At which share of N replaced by As does the median optical transition energy of AlN (wurtzite) come to 8.533 eV, within a tolerance of 0.200 eV? Calculations with PBEsol, carried out in VASP, are used to answer this. Runs were possible at 0, 16.7, 50, 83.3 and 100 % only, and the discussion below is confined to these settings.

Beginning at 50 %, the first run returns 4.600 eV. The result is too low. Since one run alone does not indicate the direction in which to proceed, a further calculation follows at 0 %, which yields 8.598 eV.

The result agrees with the target of 8.533 eV to within the tolerance, so no further runs are required. An interpolation between the runs places the exact value of 8.533 eV at approximately 0.8 %.